Task: find the biaxial strain in the (0001) plane that brings the volume per atom of Sn2TeSeS2 (P3m1) to 25.84 Å³ (tolerance 0.05 Å³). Method: PBE+D3, program: CP2K. The calculations are restricted to the settings -2, -1, 0, +1 and +2 %.

At 0 %, the first run yields 26.32 Å³.

With the value too high, the next setting is chosen on the side indicated by physics: stretching a crystal usually gives it more volume. This gives −2 %, with the result 25.81 Å³. The tolerance is met, so no further run is needed.